The aim is to find the strain along [100] under uniaxial stress at which the uniaxial stress of Sr2Li2TeC (Pmn2_1) reaches 0.48 GPa within 0.10 GPa. Each run uses PBEsol in GPAW. Only the settings -1.6, -0.8, +0.8 and +1.6 % are available for calculation.

The search starts at +1.6 %, which gives 0.99 GPa.

The last result was too high. The relevant physical fact is that more stretching needs more tensile stress. Accordingly, +0.8 % was chosen next. This run gave 0.51 GPa. The deviation from 0.48 GPa is within the tolerance. In total, the search took two runs.